## Searching crystals of space group R3m for a given bulk modulus

There are 9 crystals of space group R3m to choose from. We look for one with a bulk modulus of 203.79 GPa, within 3.00 GPa, calculating one candidate at a time with PET-OMat-S in UPET.

The volume per atom of each candidate has been calculated before. The table that follows reports these results.

| candidate | volume per atom (Å³) |
|---|---|
| Si2Ge2PbC5 | 12.681 |
| TaNbMo3 | 16.679 |
| Al3Ga4N7 | 11.276 |
| ZrHf2V2O10 | 10.321 |
| Co3Ni3Pt | 11.760 |
| Sc2AlGaN4 | 10.323 |
| Al2GaB2N5 | 9.010 |
| V2NiMoSi2 | 14.079 |
| AlB4PN4 | 7.960 |

Among crystals of space group R3m, a larger volume per atom has in earlier results mostly gone together with a lower bulk modulus. The search draws on this tendency. We begin with AlB4PN4, which gives 246.17 GPa. Since the value is too high, the next candidate should have a larger volume per atom. For Al3Ga4N7 (11.276 Å³), the result is 177.40 GPa. A linear estimate gives a volume per atom of about 10.004 Å³ for the target. Of the candidates left, ZrHf2V2O10 lies closest, at 10.321 Å³. It gives 245.58 GPa. A straight line through the last two results puts the target at a volume per atom of about 10.906 Å³. Among the remaining candidates, Sc2AlGaN4 comes nearest with 10.323 Å³, and it gives 202.89 GPa. This value is close enough to the target of 203.79 GPa. The search among the crystals ends here.